# Young's modulus as the selection criterion among crystals of 5 elements

Which of 14 crystals of 5 elements has a Young's modulus of 45 GPa, within 1 GPa? To answer this, Stillinger-Weber calculations in LAMMPS 22 Jul 2025 were run for one candidate at a time. Each candidate's mean nearest-neighbour distance, as obtained in earlier calculations, is given in the following table.

| candidate | structure | mean nearest-neighbour distance (Å) |
|---|---|---|
| ZnCdHg2Te2S2 | P3m1 | 2.5375 |
| ZnCd2HgSe2S2 | R3m | 2.4921 |
| Zn2Hg2TeSe2S | R3m | 2.5098 |
| ZnCd7TeSe3S4 | Pm | 2.5262 |
| Zn2Cd2TeSeS2 | Amm2 | 2.4729 |
| CdHg3TeSeS2 | Amm2 | 2.5843 |
| Zn2Cd2TeSe2S | P31m | 2.4994 |
| ZnCd4HgTe3Se3 | Cm | 2.6359 |
| Zn3Cd3TeSe3S2 | Cm | 2.4852 |
| Zn6Cd6TeSe2S9 | P31m | 2.4147 |
| Zn2Hg2TeSeS2 | Pm | 2.4499 |
| ZnCd2Hg3Te3S3 | Cm | 2.5364 |
| Zn2Cd2TeSe2S | P3 | 2.4952 |
| Cd2Hg6Te6SeS | Pm | 2.6845 |

Among crystals of 5 elements, a larger mean nearest-neighbour distance had mostly gone with a lower Young's modulus in earlier results. The search used this as a guide, within crystals of 5 elements only.

Candidate 1, Zn2Hg2TeSeS2, gave a Young's modulus of 72 GPa.

Above target, so the search moved to a larger mean nearest-neighbour distance: CdHg3TeSeS2 (2.5843 Å) gave 57 GPa.

Since the value exceeded the target, ZnCd4HgTe3Se3 was chosen for its larger mean nearest-neighbour distance of 2.6359 Å. Its result was 61 GPa.

With ZnCd4HgTe3Se3 the result moved away from the target, contrary to the rule of thumb. More than the mean nearest-neighbour distance was involved, so the search went on. Since the value exceeded the target, Cd2Hg6Te6SeS was chosen for its larger mean nearest-neighbour distance of 2.6845 Å. Its result was 44 GPa.

The match was found here, after four runs.